**Strain along [001] under uniaxial stress as a means of setting the maximum zone-centre phonon frequency without LO shift of MoSi2 (I4/mmm)**

We seek the strain along [001] under uniaxial stress at which the maximum zone-centre phonon frequency without LO shift of MoSi2 (I4/mmm) equals 404 cm⁻¹ to within 3 cm⁻¹. The calculations use PBE as implemented in VASP. Runs are limited to -2.4, -1.2, 0, +1.2 and +2.4 %, and no intermediate settings are available.

Starting at 0 %, we obtain 422 cm⁻¹. This is too high, and a single run does not show which way to go, so a second run is made at +1.2 %. It gives 405 cm⁻¹. This agrees with the target of 404 cm⁻¹ within the tolerance, and the search ends after two runs.